Here I looked for the pressure that gives MgO (wurtzite) a lattice parameter c of 4.1942 Å, allowing a deviation of 0.0050 Å. All runs used rigid-ion Morse in LAMMPS. Keep in mind that we can only run the calculations at 0, 1.5, 3, 4.5 and 6 GPa, so the answer has to be one of those settings.

A first run at 0 GPa gives 5.0722 Å. The current result is too high, and pressure usually shortens the lattice parameters. Putting those two together, the next setting to try was 3 GPa. It gave 4.2179 Å.

The value moved toward the target, though not far enough. Going further, to 4.5 GPa, gives 4.2049 Å. Drawing a straight line through the last two results puts the target at roughly 5.7 GPa. The closest setting I could use is 6 GPa, and it gives 4.1925 Å. This result is within the tolerance, which ends the search.